The aim was to find the pressure at which the change in volume per atom of TiTaO4 (Cmmm) reached -3.9 %, within 0.1 %. Calculations with PBEsol in SIESTA 5.4.2 were used. Runs were possible only at 2.5, 5, 7.5 and 10 GPa.

The search started at 7.5 GPa, which gave -3.0 %.

Too high, but one point did not fix the direction. A second run at 5 GPa gave -2.0 %.

A straight line through the two latest runs gave about 9.8 GPa for the target, so the next run was at 10 GPa, the closest available. It gave -3.9 %.

The tolerance was met at this point, and the search for -3.9 % was complete.